Using r2SCAN+D3(BJ) in GPAW 26.7.0, we calculate the minimum direct gap of 16 crystals that contain chlorine, one at a time, until we find one at 6.95 eV within 0.20 eV.

The following table gives the known mean atomic mass for every candidate.

| candidate | structure | mean atomic mass (u) |
|---|---|---|
| NbS2Cl2 | C2/m | 45.59 |
| AlClO | Pmmn | 26.14 |
| ScCl3 | R-3 | 37.83 |
| K2SnI4BrCl | I4mm | 91.10 |
| BaCl2 | P-62m | 69.41 |
| ZrTiCl8 | P2 | 42.27 |
| InCuCl4 | C2/m | 53.36 |
| CuSbPCl | P3m1 | 62.93 |
| CdCl2 | R-3m | 61.10 |
| NbCl3O | P4_2/mnm | 43.05 |
| AlCdS2Cl | P2/m | 47.79 |
| Ag3AuCl4 | P-43m | 82.80 |
| SbI3Cl8 | P-1 | 65.51 |
| BiTeCl | P6_3mc | 124.01 |
| AlCl3 | C2/m | 33.33 |
| AuCl3 | P2_1/c | 75.83 |

Among crystals that contain chlorine, a higher mean atomic mass usually goes with a smaller minimum direct gap, according to earlier results. This helps us decide which candidate to try next.

We begin with InCuCl4, which gives 0.94 eV. The value lies below the target, so we turn to AlClO, whose mean atomic mass of 26.14 u is lower. It comes out at 7.03 eV. With that, this crystal meets the target of 6.95 eV, and no further candidates need checking.